LuAlGa2O6 (Cm): setting the density with the biaxial strain in the (001) plane

At what biaxial strain in the (001) plane does the density of LuAlGa2O6 (Cm) come to 5.946 g/cm³, within 0.030 g/cm³? Calculations with PBE+D3(BJ) in SIESTA answer this. The available settings are limited to -3, -1.5, 0, +1.5 and +3 %.

The first run, at 0 %, gives 6.206 g/cm³. Our current value is too high, and stretching a crystal usually lowers its density. The search therefore moves to +3 %, which gives 5.941 g/cm³. This is close enough to the target, and no further runs are needed. By interpolation between the runs, the setting for exactly 5.946 g/cm³ is close to +2.94 %.